# Pressure as a control on the volume per atom of Mg4Zn3O7 (R-3m)

The study seeks the pressure at which Mg4Zn3O7 (R-3m) has a volume per atom of 9.656 Å³, within 0.020 Å³. We run MACE-MPA-0 in MACE to find it. Runs are available at 0, 2, 4 and 8 GPa and at no other setting.

Our first run uses 0 GPa and returns 9.890 Å³.
With the value too high, the study turns to the side that the physics favours, because pressure lowers the volume per atom. It runs 2 GPa and obtains 9.770 Å³.
Drawing a straight line through the last two results places the target near 3.9 GPa. We take 4 GPa, the nearest setting we can use, and obtain 9.658 Å³.
With this the search reaches 9.656 Å³ within the tolerance and stops.